Suppose we need the uniaxial stress of Hf2TiNbO8 (P2) to be -1.49 GPa, to within 0.20 GPa. At which strain along [010] under uniaxial stress does that happen? Calculations with MACE-MPA-0 in MACE can tell us. Keep in mind that runs can only be done at the following settings: -1.5, -0.75, +0.75 and +1.5 %.

As a first run, we take +0.75 %. This gives 0.85 GPa.

So far the value is too high. Since more stretching needs more tensile stress, the next setting should lie on the side this points to, so we try -1.5 %. It gives -1.61 GPa. Since this lies within the tolerance, no further runs are needed.